Which of the 13 crystals that contain silver has a bulk modulus of 27 GPa, to within 4 GPa? Calculations with PBE in Quantum ESPRESSO answer this, taking one candidate at a time. The formation energy of each candidate is known from earlier calculations and is listed below.

```
candidate   structure  formation energy (eV/atom)
AgMo3          P4/mmm                      0.4309
Sc2CuAg       Heusler                     −0.2655
ScAgF4           R-3m                     −2.8849
KLi2AgF4          I-4                     −2.3569
Li7Ag2N3         R-3m                     −0.2507
K2AlAgCl6       Fm-3m                     −1.5231
K4Ag2AsP         Amm2                     −0.3857
K4Ag2SbAs        Amm2                     −0.4093
Al2CuAgS4         I-4                     −0.7798
Sr2AgAuBi2      P-6m2                     −0.6724
AgPb        CsCl type                      0.0867
Al2CuAg          P2/m                     −0.0516
AgAu           P4/mmm                     −0.0592
```

For crystals that contain silver, earlier results indicate that the bulk modulus is mostly higher where the formation energy is higher. The search uses this as a guide. Al2CuAgS4 is calculated first. Its bulk modulus is 72 GPa. Too high. Next: K2AlAgCl6, with a lower formation energy (−1.5231 eV/atom). Result: 29 GPa. The tolerance is met, and this crystal is the one looked for. The search took two runs.